For MoC (WC type), the aim is to find the pressure at which the lattice parameter a becomes 2.8420 Å, within 0.0030 Å. This was done with PBEsol, using ABINIT. Keep in mind that we can run it at 0, 5, 10, 15 and 20 GPa, and at no other setting.

I started at 0 GPa, which gave 2.8924 Å. Up to now the value is too high. It is known that pressure usually shortens the lattice parameters. Following that, the search moves on to 10 GPa, where the result is 2.8654 Å. A straight line through the last two runs reaches the target at about 18.7 GPa. The nearest setting available is 20 GPa, which gave 2.8412 Å. This result is close enough to 2.8420 Å, so no further runs are needed. The search took three runs in total.